Setting the product of resistivity and mean free path of TiCu (P4/nmm) by biaxial strain in the (001) plane

The aim is to find the biaxial strain in the (001) plane at which TiCu (P4/nmm) has a product of resistivity and mean free path of 10.78 ×10⁻¹⁶ Ω m² to within 0.06 ×10⁻¹⁶ Ω m², using PBEsol in the unnamed plane-wave code. We can carry out calculations at 0, +1, +2 and +3 %, and at no other settings.

A first calculation at 0 % yields 10.58 ×10⁻¹⁶ Ω m². Starting from an extreme setting gave a value below the target. That leaves only the settings on one side, and +1 % comes next, at 10.74 ×10⁻¹⁶ Ω m². That is within the tolerance of the target, so the search stops here.